Searching crystals of space group P-3m1 for a target volume per atom

This section searches 10 crystals of space group P-3m1 for a volume per atom of 14.6 Å³, with a tolerance of 0.5 Å³. Each candidate is calculated in turn with PBE+D3 using CP2K 2026.2. For all candidates, the mean atomic mass is already available, as listed below.

| candidate | mean atomic mass (u) |
|---|---|
| GaInS2 | 62.2 |
| Mg2CdN2 | 37.8 |
| Li2AuCl3 | 52.9 |
| SrAl2Si2 | 39.6 |
| SrCd2As2 | 92.5 |
| BiTe | 168.3 |
| Li2Mg2Pb2O5 | 50.6 |
| Cd5PbSe6 | 103.6 |
| ZnCd5Se6 | 91.8 |
| SrMg2N2 | 32.8 |

Earlier results for crystals of space group P-3m1 show that those with a higher mean atomic mass mostly have a larger volume per atom. This guides the choice of candidates.

1. First, Li2AuCl3 is calculated, giving a volume per atom of 18.3 Å³.
2. Too high a value calls for a lower mean atomic mass, so SrMg2N2 (32.8 u) follows. It gives 14.7 Å³.

This crystal matches the target 14.6 Å³, so the search stops here after two runs.